A value of the biaxial strain in the (100) plane is sought for which Ga2O3 (C2/m) has a band gap of 2.139 eV, within 0.010 eV. The band gap is calculated with PBE+D3(BJ) using SIESTA 5.4.2. Structural relaxation was carried out in advance with PBEsol. Only the settings -2, -1, 0, +1 and +2 % can be used for runs.

The initial run is carried out at −1 % and gives 2.263 eV. The value is above the target, and the direction of change is not yet known, so 0 % is tried next. It gives 2.202 eV. A linear estimate from the last two results places the target near +1.0 %. The closest setting available is +1 %, which yields 2.140 eV. The target of 2.139 eV is thus reached within the tolerance, and the search ends here.